A series of PBE calculations in the unnamed code was undertaken to establish the share of In replaced by Al at which the volume per atom of InN (wurtzite) lies within 0.300 Å³ of 12.267 Å³. Only the settings 0, 16.7, 66.7, 83.3 and 100 % are open to calculation in the present work.

The initial run was made at 0 % and produced 16.067 Å³. The first run used the setting at one end of the range, and its value came out too high. That leaves only the settings on one side, so 66.7 % is tried next. It gives 12.165 Å³.

This value agrees with the target of 12.267 Å³ within the tolerance, and the search ends here. Between the runs, an interpolation places the exact value of 12.267 Å³ at about 65.0 %.